Selecting a crystal with a target bulk modulus from crystals that contain palladium

Among 9 crystals that contain palladium, the search is for a crystal with a bulk modulus of 86.4 GPa, within 4.0 GPa, and the candidates are taken one by one and calculated with PET-OMat-S using UPET. Previous calculations supply the volume per atom of all candidates considered here, which are listed in the following table.

```
candidate    structure  volume per atom (Å³)
Ni3Pd2            Immm                  12.7
Ti4PdPt3Ge4      P-43m                  17.8
Au5Pd3Sn8        P-3m1                  22.6
PdRuSi           P-62m                  14.2
Ni3Pd3Sn2           Pm                  14.8
HfTiPd6         P4/mmm                  15.6
Ti2V2PdSi3          Pm                  14.7
ZrHfAlPd         F-43m                  18.7
CaZn4Pd           Cmmm                  17.8
```

For crystals that contain palladium, earlier results indicate that a larger volume per atom mostly comes with a lower bulk modulus. This relation is used to direct the search. For the first candidate, Ti2V2PdSi3, the result is 152.1 GPa. The result lies above the target, so the next candidate should have a larger volume per atom. This is ZrHfAlPd, whose volume per atom is 18.7 Å³, and it yields 109.2 GPa. Because the value exceeds the target, Au5Pd3Sn8 is tried next, since its volume per atom of 22.6 Å³ is larger. It returns 77.3 GPa. After three runs, the search ends without a match. Taken together with the rule that guided the selection, the results so far place the wanted crystal at a volume per atom between 18.7 Å³ and 22.6 Å³, yet none of the candidates still untried falls within that interval. The closest result obtained was that of Au5Pd3Sn8, at 77.3 GPa.